Among 11 films with (100) faces that contain platinum, one with a density of states near the Fermi level of 0.736 states/eV per atom, within 0.010 states/eV per atom, was sought. Each candidate was calculated in turn with r2SCAN in the unnamed plane-wave code. The mean nearest-neighbour distance of each candidate was known from earlier calculations and is listed below.

```
candidate,crystal structure,film,mean nearest-neighbour distance (Å)
Fe2Co3Pt(100),–,"8 Å, Pt at the surface",2.435
Zr3Co2PtB3C3(100),–,"10 Å, Pt at the surface",1.820
ZrPtGe2(100),Pmn2_1,8.1 Å,2.582
Pt2SiGe(100),–,"8 Å, Ge at the surface",2.460
Co3Pd2PtO6(100),–,"13 Å, O at the surface",1.864
ZrPtSi2(100),Pmn2_1,8.1 Å,2.529
PdPtGe2(100),Pmn2_1,7.3 Å,2.465
AlCu3Pt4(100),I4/mmm,5.9 Å,2.571
AgAu2Pt3(100),C2,9.3 Å,2.760
NiPtSiGe(100),P2_1,10.8 Å,2.341
HfPtGe2(100),Pmn2_1,7.6 Å,2.589
```

Earlier results for films with (100) faces that contain platinum showed that those with a larger mean nearest-neighbour distance mostly had a higher density of states near the Fermi level. This guided the choice of candidates.

NiPtSiGe(100) was taken as the first candidate. Its density of states near the Fermi level was 0.370 states/eV per atom.

Being too low, this pointed to a crystal with a larger mean nearest-neighbour distance. The choice was AgAu2Pt3(100), with 2.760 Å, and it gave 0.731 states/eV per atom.

The value was within the tolerance, so this crystal was taken as the result of the search.